### Tuning of the density of Si2SnC (Pmm2) by pressure

For Si2SnC (Pmm2), the pressure giving a density of 4.54 g/cm³ within 0.02 g/cm³ is located with optB88-vdW calculations in VASP. Results can be obtained at 0, 2.5, 5 and 10 GPa and at no intermediate or additional settings.

A first run is made at 0 GPa, giving 4.34 g/cm³. It is known that pressure raises the density. With the current value too low, 5 GPa was therefore chosen next, and 4.55 g/cm³ was obtained. With this, 4.54 g/cm³ is matched within the tolerance after two runs, and the search is closed.